Task: find the share of Cd replaced by Zn at which the band gap of Cd5SeS4 (Imm2) reaches 1.811 eV, within 0.040 eV. Each run calculates the band gap with HSE06@PBE in GPAW 26.7.0. Structure relaxation was done separately, with r2SCAN. Calculations can be run at 0, 20, 60, 80 and 100 % and at no other settings.

The search starts at 0 % with a result of 1.725 eV. The value from the first run, made at an end of the range, is too low. The settings left all lie on one side. The next run uses 20 % and yields 1.834 eV.

This is within the tolerance, so the search ends. An exact value of 1.811 eV would lie at about 15.8 %, by interpolation.